Finding the biaxial strain in the (0001) plane that gives GaIn3O6 (R3) a chosen mean nearest-neighbour distance

Using MACE-MPA-0 in MACE 0.3.16, we look for the biaxial strain in the (0001) plane that brings the mean nearest-neighbour distance of GaIn3O6 (R3) to 2.088 Å, within 0.002 Å. The runs can only be made at the following settings: -1, 0, +1 and +2 %.

The first run, at −1 %, gives 2.063 Å. At this point the value is too low. It is known that stretching a crystal usually moves its atoms apart, so the search moves to +1 %. The result there is 2.082 Å. From the last two runs, a linear estimate gives about +1.6 %. The run at +2 %, the nearest setting available, yields 2.093 Å. The target 2.088 Å lies between the results for +1 % and +2 %, which are neighbouring settings, but neither result is within the tolerance. The closest is +2 %, with 2.093 Å. A straight line between the two results reaches the target at about +1.5 %.

The runs discussed above are gathered in the following table, listed in the order they were carried out.

```json
[
  {"strain (%)": -1, "mean nearest-neighbour distance (Å)": 2.063},
  {"strain (%)": 1, "mean nearest-neighbour distance (Å)": 2.082},
  {"strain (%)": 2, "mean nearest-neighbour distance (Å)": 2.093}
]
```